## Screening crystals of three elements for a target minimum direct gap

Which of 13 crystals of three elements has a minimum direct gap of 2.2 eV, within 0.1 eV? The minimum direct gap is calculated with PBE in GPAW, one candidate at a time. For every candidate, the volume per atom is already available from previous calculations and is listed below.

| candidate | structure | volume per atom (Å³) |
|---|---|---|
| Ba2NCl | R-3m | 28.51 |
| NaAuBr3 | C2/m | 32.29 |
| Si3SnO8 | C2 | 16.24 |
| KH3F4 | R-3c | 12.96 |
| Ge2N2O | Imm2 | 14.33 |
| VGaC2 | P3m1 | 12.55 |
| Sc2GeSe4 | I-4m2 | 23.73 |
| BaZrO3 | I4/mcm | 15.07 |
| KBiO2 | R-3m | 17.95 |
| Ag3SI | R32 | 24.82 |
| TlAgTe | Pnma | 28.85 |
| Al3PN2 | Cmc2_1 | 13.31 |
| Si3Pb2C5 | P3m1 | 13.57 |

Guide for the choice: in earlier results for crystals of three elements, the minimum direct gap was mostly smaller where the volume per atom was larger.

Si3SnO8 comes first and gives 3.5 eV. The value exceeds the target, so the next candidate has a larger volume per atom. Sc2GeSe4, at 23.73 Å³, gives 0.7 eV. From the last two results, a linear estimate puts the target near a volume per atom of 19.72 Å³. The next candidate is therefore KBiO2, with 17.95 Å³. It gives 1.7 eV. Outcome after three runs: no hit. The expected range for the volume per atom is 16.24 Å³ to 17.95 Å³, and no candidate left untried lies in it. The value for KBiO2 came closest, at 1.7 eV.